Which share of Ga replaced by B gives AlGa3In2As6 (Cm) the mean nearest-neighbour distance we want?

I want the mean nearest-neighbour distance of AlGa3In2As6 (Cm) to come to 2.4798 Å, within 0.0100 Å, and I search for the share of Ga replaced by B that achieves this with PBEsol calculations in Quantum ESPRESSO 7.5. For this exercise, runs are possible at 0, 33.3, 66.7 and 100 % only.

I begin with 100 %, which yields 2.1963 Å. My first run already used a setting at one end of the range, and its value came out too low. That leaves only settings on one side, so I try 33.3 % next. It gives 2.3592 Å.

The last step went the right way but not far enough, so I go further, to 0 %. This gives 2.4763 Å. The result lies within the tolerance, so I am done after three runs.

Here are all of these runs in one table, in the order I carried them out.

| share replaced (%) | mean nearest-neighbour distance (Å) |
|---|---|
| 100 | 2.1963 |
| 33.3 | 2.3592 |
| 0 | 2.4763 |